Dependence of the median optical transition energy of MoSe2 (P6_3/mmc) on biaxial strain in the (11-20) plane

A series of MVS calculations with VASP was used to identify the biaxial strain in the (11-20) plane at which the median optical transition energy of MoSe2 (P6_3/mmc) comes to 3.97 eV, within 0.01 eV. The structures entering these calculations had been optimized with HSE06+D3. Calculations are available only at the following settings: 0, +0.8, +1.6 and +2.4 %.

The first run, at 0 %, gives 4.03 eV. The first run used the extreme setting and returned a value that was too high. This left settings on a single side of it, of which +0.8 % was tried next. The result was 4.01 eV. The straight line through the last two points meets the target at roughly +2.40 %. We therefore ran +2.4 %, the nearest available setting, and obtained 3.93 eV. Drawing a straight line through the two most recent runs gives an estimate of about +1.60 %. The nearest setting available is +1.6 %, which yields 3.97 eV. This lies within the tolerance of the target value, and the search therefore stops here.